I searched for the pressure at which the calculated minimum direct gap of CaMgC2O6 (R-3) equals 5.557 eV within 0.004 eV. All runs used PBEsol in Quantum ESPRESSO 7.5. Only a fixed set of settings could be run, namely 0, 4, 8 and 12 GPa.

I began at 0 GPa, which gave 5.474 eV. Since the first result, taken at the outermost setting, was too low, only one direction was left to explore. The next run used 8 GPa and returned 5.536 eV. A linear estimate from the last two results puts the target near 10.7 GPa. I used the closest available setting, 12 GPa, which gave 5.558 eV. This is within the tolerance, so the search ended there after three runs.

All of the calculations discussed above are summarised in the following table in order of execution.

```
pressure (GPa)  minimum direct gap (eV)
0                                 5.474
8                                 5.536
12                                5.558
```